Looking through films that contain bismuth for a given ionisation energy

We have 9 films that contain bismuth and want one whose ionisation energy is 4.327 eV, plus or minus 0.100 eV. One candidate at a time, we calculate it with PBEsol in VASP.

We can start from what earlier calculations tell us, namely the band gap of each candidate:

```
candidate	crystal structure	film	band gap (eV)
BiSbTe4(010)	C2/m	4.6 Å	0.372
NaBiSe2(11-20)	R3m	9.8 Å	1.337
AgBiS2(11-20)	R-3m	8.3 Å	1.724
AlBiO3(11-20)	R3c	5.4 Å	2.292
BiVO4(001)	I4_1/a	5.8 Å	2.632
Ga2BiAs(11-20)	R3m	8.5 Å	0.515
BiSbTeO2(101)	–	8 Å, Sb at the surface	0.950
NaBiF6(001)	Fm-3m	4.3 Å	3.225
Li9BiSb2(001)	Immm	13.9 Å	0.789
```

Among films that contain bismuth, a larger band gap has mostly gone with a higher ionisation energy in earlier results, so we can use the band gap as a guide. We start with NaBiF6(001), and its ionisation energy comes out at 9.725 eV. The result is above the target, so we pick a crystal with a smaller band gap, namely BiSbTe4(010) at 0.372 eV, and get 3.997 eV. A linear estimate from the last two results points to a band gap of roughly 0.536 eV. So we take Ga2BiAs(11-20), whose band gap is 0.515 eV, and get 4.420 eV. This is close enough to the target of 4.327 eV, so the search can stop with this crystal.